At which pressure does ScAlIn4N6 (P3m1) have a lattice parameter c of 16.586 Å, within 0.030 Å? To be answered by PET-OMat-S calculations in UPET 0.3.1. Runs are available only at 0, 5, 10, 15 and 20 GPa.

First run at 0 GPa gives 16.941 Å.

Because pressure usually shortens the lattice parameters, a value that is too high calls for a step toward 5 GPa. Run at 5 GPa: 16.745 Å.

A line through the last two results gives about 9.1 GPa. Nearest setting is 10 GPa, result 16.577 Å.

This is within the tolerance around the target of 16.586 Å, so the search ends here after three runs.